# Finding the thickness of a film with (010) faces that gives MoAsP (Cmc2_1) a chosen mean nearest-neighbour distance

Runs in VASP 6.6.1 with r2SCAN are used to find the thickness of a film with (010) faces at which the mean nearest-neighbour distance of MoAsP (Cmc2_1) comes to 2.370 Å, to within 0.002 Å. Runs are possible only at 5.7, 11.5, 17.2 and 22.9 Å.

First run at 17.2 Å: the result is 2.365 Å. This falls short, but a single run gives no direction. A second run, at 5.7 Å, gives 2.404 Å.

With the target between the results at 5.7 Å and 17.2 Å, the run at 11.5 Å comes next and gives 2.371 Å. That meets the target of 2.370 Å within the tolerance, so no further runs are needed.